The task is to find, among 10 crystals of space group I-4m2, one whose minimum direct gap equals 0.63 eV within 0.07 eV. Calculations with WC in SIESTA are done one candidate at a time. The crystal structures had been relaxed beforehand with PBE.

We already know the mean atomic mass of all candidates. It is listed below.

| candidate | mean atomic mass (u) |
|---|---|
| Al2Ga3P5 | 41.80 |
| La2Ti3ZnO10 | 40.42 |
| Al2Ga3As5 | 63.77 |
| ZrSi2GeO8 | 29.00 |
| Al2Ga3N5 | 33.32 |
| ZrHfSi2O8 | 37.82 |
| Al2Ga3Sb5 | 87.19 |
| ZrTiSi2O8 | 26.94 |
| LaNbSi2O8 | 34.66 |
| MgCd4TeS4 | 72.98 |

Among crystals of space group I-4m2, a higher mean atomic mass mostly goes with a smaller minimum direct gap. We use this to guide the search. The starting candidate is Al2Ga3N5. The value obtained is 2.35 eV. The result lies above the target. We therefore turn to a crystal with a higher mean atomic mass: Al2Ga3As5, at 63.77 u. Its value is 0.72 eV. The value is too high. A higher mean atomic mass is called for, so MgCd4TeS4 comes next (72.98 u). The result is 0.67 eV. The result matches the target of 0.63 eV. This crystal is the one sought.